Using MS-PBEl in VASP, calculate the density of 14 crystals of space group R-3m one by one until one comes to 14.019 g/cm³ within 0.600 g/cm³.

Each candidate's mean atomic mass, known beforehand, is listed below.

```
candidate  mean atomic mass (u)
Hf2GaC                   109.68
W3N2                     115.91
CoNiO2                    37.41
CoNiSe2                   68.89
Pt                       195.08
KScS2                     37.04
Hf3N2                    112.70
NaScS2                    33.02
Nb2GaC                    66.89
TaW2B6                    68.17
ScInS2                    55.97
V2GaC                     45.90
Ti2GaC                    44.37
Ti3N2                     34.32
```

In earlier results for crystals of space group R-3m, a higher density was mostly found together with a higher mean atomic mass. This steers the choice.

For V2GaC, taken first, the calculated density is 6.385 g/cm³. Too low, so next a crystal with a higher mean atomic mass: Hf2GaC (mean atomic mass 109.68 u), which gives 11.363 g/cm³. That is below the target. Moved to a higher mean atomic mass with W3N2, at 115.91 u. Result: 16.970 g/cm³. Result above target. Next candidate Hf3N2, whose mean atomic mass of 112.70 u is lower. It gives 13.605 g/cm³. This crystal meets the target of 14.019 g/cm³. Search ended after four runs.